### Screening crystals of space group F-43m that contain nitrogen for a chosen band gap

This part of the report searches 8 crystals of space group F-43m that contain nitrogen for one with a band gap of 3.023 eV, within 0.040 eV, and the band gap of each candidate is calculated in turn with HSE06@PBE in GPAW. Before these calculations, the structures of the crystals had been relaxed with a different method, PBE. Since the mean atomic mass is already available for every candidate, it is given in the following table.

| candidate | mean atomic mass (u) |
|---|---|
| Ge5SnN8 | 42 |
| GaInN2 | 53 |
| Zr5SnN8 | 49 |
| Hf5SiN8 | 74 |
| GaAlN2 | 31 |
| Hf5SnN8 | 80 |
| HfGe5N8 | 47 |
| Zr5SiN8 | 43 |

Previous results for crystals of space group F-43m that contain nitrogen reveal a tendency for a higher mean atomic mass to accompany a smaller band gap, and the candidates were chosen with this in mind.

Starting with GaAlN2, the band gap comes out as 3.844 eV.

The value is above the target, so the search moves to a candidate with a higher mean atomic mass. This is Zr5SnN8, whose mean atomic mass is 49 u, and it gives 2.048 eV.

A straight line through the last two results puts the target at a mean atomic mass of about 39 u. Of the remaining candidates, Ge5SnN8 comes closest with 42 u, and it gives 2.493 eV.

This brings the search to an end without a result. The computed values and the rule behind the search point to a mean atomic mass from 31 u to 42 u for the crystal we want, and the list of untried candidates contains nothing in that window. The closest we came was Ge5SnN8, at 2.493 eV.